This brief records a search for the biaxial strain in the (0001) plane that brings the volume per atom of HfWTe2S2 (P-6m2) to 22.39 Å³, to within 0.05 Å³, using rev-vdW-DF2 as implemented in VASP 6.6.1. Only the settings -3, -2, -1 and 0 % are accessible to the calculations.

The search begins at 0 %, which gives 23.40 Å³. At this stage the result is too high. It is known that stretching a crystal usually gives it more volume. The search therefore moves to −1 %, where the value is 23.09 Å³. From the last two runs, a linear estimate puts the target at approximately −3.3 %. The nearest setting that can be used is −3 %, which gives 22.39 Å³. This meets the target within the tolerance. The search concludes after three runs.